### A target transverse speed of sound among crystals of space group P-4m2

Calculations with PBE in GPAW are run on one candidate at a time to find which of 8 crystals of space group P-4m2 has a transverse speed of sound of 2.11 km/s, within 0.08 km/s. The mean nearest-neighbour distance of each candidate, from earlier calculations, is listed below.

```
candidate  mean nearest-neighbour distance (Å)
Si2GeSn                                 2.5003
Zn2SeS                                  2.3994
Si3C                                    2.0721
GaAlP2                                  2.3890
In2PN                                   2.3216
SiGe3                                   2.4521
Zn2TeSe                                 2.5499
SnC3                                    1.8088
```

The choice is guided by earlier results for crystals of space group P-4m2: where the mean nearest-neighbour distance is larger, the transverse speed of sound is mostly lower.

The search starts with Si2GeSn, which gives 3.28 km/s. The last result is too high, so a crystal with a larger mean nearest-neighbour distance comes next: Zn2TeSe, at 2.5499 Å. It gives 2.15 km/s. That matches the target of 2.11 km/s within the tolerance, so this is the crystal looked for, found after two runs.